In this section I look among 10 crystals that contain indium for one whose formation energy is −1.676 eV/atom, to within 0.030 eV/atom. Each candidate was calculated in turn with PET-MAD-S 1.6+D3(BJ), using UPET 0.3.1. The following table summarises the volume per atom of each candidate, taken from calculations carried out earlier.

| candidate | structure | volume per atom (Å³) |
|---|---|---|
| Ga2InSbAs2 | P3m1 | 26.2 |
| GaInCu2S4 | I-42m | 19.5 |
| In7Sb4P3 | R3m | 30.3 |
| In4SbAsP2 | P-4m2 | 28.1 |
| GaInHgTe4 | Ama2 | 33.5 |
| AlIn3SbAsP2 | Pmm2 | 26.5 |
| Lu2ScInN4 | R3m | 12.4 |
| GaInAg2S4 | I-42m | 22.6 |
| AlGaIn2S6 | R3 | 19.7 |
| InAgS2 | Pna2_1 | 24.2 |

Earlier results for crystals that contain indium show that those with a larger volume per atom mostly have a higher formation energy. I use this to guide the choice of the next candidate.

I began with AlIn3SbAsP2, for which the formation energy comes out as −0.346 eV/atom.

As the value is too high, I went on to Lu2ScInN4, whose volume per atom of 12.4 Å³ is smaller. The calculation gives −1.680 eV/atom.

That matches the target of −1.676 eV/atom, and the search among the crystals is complete.